# The pressure that gives GeC (wurtzite) a chosen volume per atom

At which pressure does the volume per atom of GeC (wurtzite) reach 12.32 Å³? A deviation of 0.02 Å³ is allowed. The runs use GFN1-xTB in tblite. The settings at which a calculation may be performed are restricted to 0, 1.5, 3 and 4.5 GPa.

A first calculation at 0 GPa gives 12.43 Å³.

So far the result was too high. It is known that pressure lowers the volume per atom. That pointed to 3 GPa as the next setting. The run gave 12.21 Å³.

A linear estimate from the last two runs points to about 1.5 GPa. The run at 1.5 GPa is the nearest possible. Its value is 12.32 Å³.

This is within the tolerance. The search ends here.